## Tuning the lattice parameter c of AlGaSe3 (C2/m) by pressure

The question is at which pressure the lattice parameter c of AlGaSe3 (C2/m) reaches 7.41 Å, within 0.01 Å. Calculations with PET-MAD-S 1.6 in UPET answer it. Runs are available only at the following settings: 0, 0.5, 1 and 2 GPa.

A first calculation at 1 GPa yields 7.37 Å. The value so far is too low. It is known that pressure usually shortens the lattice parameters. The next setting is chosen on the side this points to. That setting is 0.5 GPa. It gives 7.39 Å. A linear estimate from the last two runs puts the target near 0.00 GPa. The run is made at 0 GPa, the closest setting. The result is 7.41 Å. This lies within the tolerance, and the search ends.

All runs described above appear in the following table. They are given in the order of execution.

```
pressure (GPa)  c (Å)
1                7.37
0.5              7.39
0                7.41
```